Among 12 crystals that contain lutetium, a crystal with a longitudinal speed of sound of 4.655 km/s ± 0.100 km/s is sought. Candidates are calculated one by one with SevenNet-l3i5 in SevenNet. Each candidate is listed with its mean atomic mass, which is already known.

```
candidate   structure  mean atomic mass (u)
LuYZrTa          Pmm2                 134.0
Lu2CdSiO6         R-3                  58.6
Lu3In2P5         C2/m                  90.9
Lu2ScAlO6          R3                  51.8
LuS         rock salt                 103.5
LuTaO4         Cmc2_1                  70.0
Lu6AlGaO12        R-3                  66.9
LuAlGa2O6          R3                  43.7
LuGaO3         P6_3cm                  58.5
LuYGe2O7           C2                  47.4
LuYTa2O8           P2                  62.8
Lu2Mn2O7        Fd-3m                  52.0
```

For crystals that contain lutetium, earlier results indicate that the longitudinal speed of sound is mostly lower when the mean atomic mass is higher. This is used to select candidates.

First, Lu6AlGaO12 is calculated, giving 5.451 km/s. Above target, so the next choice is Lu3In2P5, with a higher mean atomic mass of 90.9 u. It yields 4.270 km/s. Too low. Moving to a lower mean atomic mass, LuTaO4 (70.0 u) is calculated next and gives 4.625 km/s. This meets the target within the tolerance, and the search among the crystals ends here.